Using PET-MAD-S 1.6 in UPET, I searched for the biaxial strain in the (0001) plane at which ZrTiN2 (P-6m2) has a minimum optical phonon frequency of 210 cm⁻¹, within 1 cm⁻¹. Keep in mind that calculations could only be done for -1.5, -0.75, 0, +0.75 and +1.5 %.

Starting at 0 %, the result is 206 cm⁻¹. To see which way to go from a value that is too low, a second run at +1.5 % is needed. It gives 198 cm⁻¹.

From a linear estimate through the last two runs, the target should be near -0.75 %. The closest available setting, -0.75 %, gives 210 cm⁻¹. With that, the target is met within tolerance and no further runs are needed.